Target: a formation energy of -1.86 eV/atom, within 0.09 eV/atom. Candidates: 13 crystals that contain hafnium. Each is calculated in turn with PBE, using VASP. Known volumes per atom of the candidates, from earlier calculations:

```
candidate,structure,volume per atom (Å³)
HfSi2GeO8,P2/m,9.6
HfFePd,P-62c,16.5
HfMnSi,Pnma,15.1
Hf4CN,P2/c,16.1
ZrHfTaO6,P-3m1,10.8
Hf5SN5O,Cm,13.1
Hf2GeSnO8,Cmm2,11.9
HfTi2NbO8,C2/m,11.6
ZrHfPb2O6,P4mm,14.7
Hf2Mo3N5,I4/mmm,10.9
Hf3N2,R-3m,14.0
ZrHfTi2O8,P2/m,10.2
Sr3HfSn2O9,P4/mmm,14.0
```

For crystals that contain hafnium, a larger volume per atom has mostly gone with a higher formation energy in earlier results, and the choice follows this.

The first candidate is Hf2GeSnO8. Its formation energy comes out as -2.53 eV/atom. Too low, so next a crystal with a larger volume per atom: Hf5SN5O, at 13.1 Å³. It gives -1.82 eV/atom. The search is over: this is the crystal sought. Total: two runs.